**Determination of the biaxial strain in the (001) plane yielding a specified in-plane stress for ZrO2 (P2_1/c)**

An in-plane stress of 4.268 GPa, within 0.500 GPa, was sought for ZrO2 (P2_1/c) by varying the biaxial strain in the (001) plane. All runs were performed with PBE in VASP 6.6.1. Calculations can be performed only at the following settings: -1.5, -0.75, +0.75 and +1.5 %.

Initially, a value of -2.737 GPa was obtained at -0.75 %. Because more stretching needs more tensile stress, a value that is too low indicates on which side the next setting should lie. Accordingly, +0.75 % was tried, with a result of 2.684 GPa.

A linear estimate from the last two runs places the target near +1.19 %. The run was made at +1.5 %, the closest setting available, and gave 5.237 GPa. Between +0.75 % and +1.5 %, two neighbouring settings, the target of 4.268 GPa is passed, but neither result lies within the tolerance. The nearer one belongs to +1.5 % and amounts to 5.237 GPa. On a straight line between the two, the target would be reached at about +1.22 %.